The task is to find the biaxial strain in the (001) plane at which TiO2 (Pbca) has a mean nearest-neighbour distance of 1.893 Å, to within 0.001 Å. The mean nearest-neighbour distance is calculated with PBEsol in GPAW 26.7.0. The available settings are -1.5, -0.75, 0, +0.75 and +1.5 %, and no other values can be run.

At 0 %, the first calculation gives 1.883 Å. It is known that stretching a crystal usually moves its atoms apart. Since the value so far is too low, this points the search toward +0.75 %, and that setting gives 1.888 Å. The linear estimate from the last two runs is about +1.50 %. The closest setting we can use is +1.5 %, and there the result is 1.895 Å. Since +0.75 % and +1.5 % are neighbouring settings whose results enclose the target of 1.893 Å, and neither result falls within the tolerance, no available setting meets the target. We report +1.5 %, which comes closest with 1.895 Å. A straight line between the two results puts the target at about +1.29 %.